At what biaxial strain in the (001) plane does Cs2AgSbCl6 (Fm-3m) have a volume per atom of 29.0 Å³, within 0.1 Å³? PBEsol runs in Quantum ESPRESSO are used to find out. At -1.5, 0, +1.5 and +3 % a run is possible, and at no other setting.

Run one: 0 %, giving 29.5 Å³. The value so far is too high. Since stretching a crystal usually gives it more volume, the next setting is -1.5 %. It gives 29.0 Å³. This lies within the tolerance. Done in two runs.